## Screening crystals that contain silicon for a target band gap

Which of 10 crystals that contain silicon has a band gap of 3.253 eV, within 0.200 eV? We calculate the band gap with r2SCAN in the unnamed plane-wave code, one candidate at a time. We already have the mean atomic mass for each crystal, as follows.

| candidate | structure | mean atomic mass (u) |
|---|---|---|
| Si3Ge4Sn | P3m1 | 62 |
| Ca3SiTe | P-6m2 | 55 |
| RuSi | CsCl type | 65 |
| HfTaSi | Fmmm | 129 |
| CoPdSiGe | Pm | 67 |
| ZnCu2SiSe2S2 | C2 | 55 |
| ZrHfSi2O8 | C2/m | 38 |
| TiSiO4 | P2_1 | 23 |
| YScSi2O7 | C2 | 27 |
| Zr3Ti3SiGe2 | P-62m | 66 |

The choice is guided by earlier results for crystals that contain silicon, in which a higher mean atomic mass mostly goes with a smaller band gap. We start with ZnCu2SiSe2S2, which gives 1.238 eV. Because the last result is too low, the next choice is YScSi2O7, a crystal with a lower mean atomic mass (27 u). It gives 5.293 eV. From a straight line through the two most recent results, the target corresponds to a mean atomic mass of about 41 u. The closest remaining crystal is ZrHfSi2O8 (38 u), with a result of 3.208 eV. The result is within the tolerance, so this is the crystal we were looking for.